The search covers 10 crystals of space group P4/mmm, looking for a mean nearest-neighbour distance of 1.9663 Å with a tolerance of 0.0400 Å. Each candidate is calculated separately with PET-OMAD-S in UPET. The table gives the known mean atomic mass of every candidate.

| candidate | mean atomic mass (u) |
|---|---|
| AlGeAsSe | 63.4 |
| Y6GaPbC2 | 83.4 |
| Ta2PtW | 185.2 |
| TaV | 115.9 |
| Mg2ZnPd | 55.1 |
| SiTeH2 | 39.4 |
| MgHgTeSe | 107.9 |
| CaPbTe2 | 125.6 |
| GaAuBi2 | 171.2 |
| ZrTiN2 | 41.8 |

Among crystals of space group P4/mmm, a higher mean atomic mass mostly goes with a larger mean nearest-neighbour distance, according to earlier results. The search uses this trend to pick the next candidate.

For TaV, the first candidate, the result is 2.6800 Å. Since the result exceeds the target, the next choice is SiTeH2, whose mean atomic mass of 39.4 u is lower. It yields 1.9442 Å. This crystal is the one sought, which ends the search after two runs.